**Search over biaxial strain in the (0001) plane for a target density of In2Se3 (P6_1)**

We search for the biaxial strain in the (0001) plane that brings the density of In2Se3 (P6_1) to 5.345 g/cm³ ± 0.007 g/cm³, using PBEsol in VASP. No settings other than -1, -0.5, 0, +0.5 and +1 % can be run.

We start at 0 % and obtain 5.400 g/cm³. The current value is too high. It is known that stretching a crystal usually lowers its density. Accordingly, +0.5 % comes next and yields 5.365 g/cm³. A straight line through the last two results puts the target near +0.79 %. We run the nearest available setting, +1 %, and get 5.330 g/cm³. No setting meets the target. Adjacent settings +0.5 % and +1 % give results on either side of 5.345 g/cm³, neither within the tolerance. With 5.330 g/cm³, +1 % is the closer of the two. A linear estimate between them places the target at about +0.79 %.